Locating the pressure at which LiI (rock salt) attains a given minimum direct gap

Using Elk with PBEsol, we determine the pressure at which the minimum direct gap of LiI (rock salt) comes to 4.84 eV, allowing a tolerance of 0.01 eV. Runs are limited to 0, 1.5, 3 and 6 GPa, and no intermediate settings are available.

A first calculation is made at 0 GPa and gives 4.35 eV. A value that is too low at the outermost setting leaves only one direction for the search. The next run therefore used 1.5 GPa, and the value obtained was 4.62 eV.

The last two results define a straight line that meets the target at about 2.7 GPa. At 3 GPa, the nearest setting available, the value is 4.81 eV. The change was in the right direction but too small, so we move further to 6 GPa and obtain 4.84 eV. This lies within the tolerance, and the search is complete after four runs in total.

A summary of these runs, in the order in which they were performed, is given in the following table.

| pressure (GPa) | minimum direct gap (eV) |
|---|---|
| 0 | 4.35 |
| 1.5 | 4.62 |
| 3 | 4.81 |
| 6 | 4.84 |